**Adjusting the share of Sn replaced by C to set the volume per atom of Si3Sn (P3m1)**

At which share of Sn replaced by C does the volume per atom of Si3Sn (P3m1) reach 14.7 Å³, within 0.5 Å³? Calculations with PBE in GPAW answer this. Calculations are available only at the following settings: 0, 25, 50, 75 and 100 %.

We begin at 75 % and obtain 17.2 Å³.

That lies above the target, but from one point we cannot yet tell the direction. A second run at 100 % gives 14.9 Å³.

The run at 100 %, giving 14.9 Å³, meets the target of 14.7 Å³. In all, two runs were needed.